## Number of layers required for a target minimum direct gap in PtS2 (CdI2 type)

The question considered is which number of layers brings the minimum direct gap of PtS2 (CdI2 type) to 1.900 eV, with a tolerance of 0.050 eV. It is answered by rev-vdW-DF2 calculations in CP2K. Prior to these calculations, all structures had been relaxed using PBE+D3(BJ). Calculations are available only at the following settings: 1, 2, 3 and 5 layers.

The search begins at 2 layers, where the result is 1.219 eV. Being too low, the result calls for a second run. With no direction known from one run, 5 layers is chosen, giving 0.909 eV. The last step moved away from the target, so the next run is made on the other side, at 1 layer. It gives 1.923 eV. This value lies within the tolerance of the target, and the search stops after three runs.